At which biaxial strain in the (100) plane does the minimum direct gap of LiTaO3 (Cmcm) reach 3.79 eV, within 0.01 eV? Calculations with PBEsol in VASP 6.6.1 answer this. The settings available for runs are -3, -2, -1 and 0 %, and no others.

The first run, at 0 %, gives 3.72 eV. The first run sat at the edge of the available settings. Its value came out too low. All remaining candidates lie on one side, and -1 % is next. It yields 3.76 eV. A linear estimate from the last two runs points to about -1.8 %. We run at -2 %, the closest setting available. The result is 3.79 eV. The target of 3.79 eV is reached at -2 %, where the value is 3.79 eV.

All runs described above are listed here in order.

| strain (%) | minimum direct gap (eV) |
|---|---|
| 0 | 3.72 |
| -1 | 3.76 |
| -2 | 3.79 |